Among 8 crystals that contain bismuth, we want one whose density of states near the Fermi level comes to 0.13 states/eV per atom, within 0.01 states/eV per atom. The calculations use optB86b-vdW in VASP, one candidate at a time. Keep in mind that the structures were first relaxed with PBEsol, and only then were the values calculated with another method. For every candidate, the mean atomic mass is known in advance:

```
candidate	mean atomic mass (u)
LiBi (P4/mmm)	108
ScPb2BiS6 (Fm-3m)	86
Sr2NbBiO6 (P4/mmm)	57
AlFeBi2O6 (P4/mmm)	60
LuBi (rock salt)	192
Sc2InBiN4 (P4/mmm)	59
MgPbBi2 (P4/mmm)	162
GaBiN2 (R-3m)	77
```

We can use a trend seen in earlier results for crystals that contain bismuth. Those with a higher mean atomic mass mostly have a higher density of states near the Fermi level, which tells us where to look. We start with AlFeBi2O6. Its density of states near the Fermi level comes out as 0.31 states/eV per atom. Since the result is too high, the next candidate should have a lower mean atomic mass. We take Sr2NbBiO6 (57 u) and get 0.13 states/eV per atom. That is the crystal we wanted. The search ends here.